In this example we wanted to know at which biaxial strain in the (11-20) plane the maximum zone-centre phonon frequency without LO shift of GeTe (R3m) reached 118.33 cm⁻¹, within 0.70 cm⁻¹. We answered this with PBEsol calculations in GPAW. We restricted ourselves to -1.6, -0.8, 0, +0.8 and +1.6 %, because no calculations could be carried out at any other setting.

At 0 %, the first calculation gave 122.31 cm⁻¹.

The value was above the target, but a single run did not show the direction to move in. We tried -0.8 % next and got 118.67 cm⁻¹. This met the target of 118.33 cm⁻¹ within the tolerance, so we stopped.